The aim of this part of the work was to locate the strain along [010] under uniaxial stress for which the density of NbWSi4 (C2/m) equals 7.524 g/cm³ within a tolerance of 0.005 g/cm³. The calculations were carried out with PBE in VASP. Since runs are possible only at -1.5, -0.75, 0, +0.75 and +1.5 %, the answer is restricted to these values.

We began at 0 %, where the calculation yields 7.577 g/cm³.

It is known that stretching a crystal usually lowers its density. As the current result was too high, this pointed to +1.5 % as the next setting, and the run there gave 7.524 g/cm³. The result is thus within the tolerance, and the search concluded after two runs in total.